The aim of this series is to determine at which share of Te replaced by S the density of Zn4Te3Se (R3m) reaches 5.208 g/cm³, within 0.080 g/cm³. Calculations with Stillinger-Weber in LAMMPS are used to answer this. Runs are possible at 0, 16.7, 50, 83.3 and 100 % and at no other settings.

The initial run was made at 100 % and produced 4.399 g/cm³. The starting setting was the most extreme one available. Its value fell short of the target. Settings on the far side do not exist, so the search moved the other way. With 50 %, the value is 5.033 g/cm³. The last step went in the right direction but not far enough, so the next run was made further on, at 16.7 %. It gave 5.423 g/cm³. Between the neighbouring settings 16.7 % and 50 % the result passes the target of 5.208 g/cm³, yet neither setting lies within the tolerance. The nearest result is that of 50 %, namely 5.033 g/cm³. Interpolating linearly, the target would be reached at roughly 35 %.

The table below gives the complete record of runs, arranged in the order in which they were made.

```
share replaced (%)  density (g/cm³)
100                           4.399
50                            5.033
16.7                          5.423
```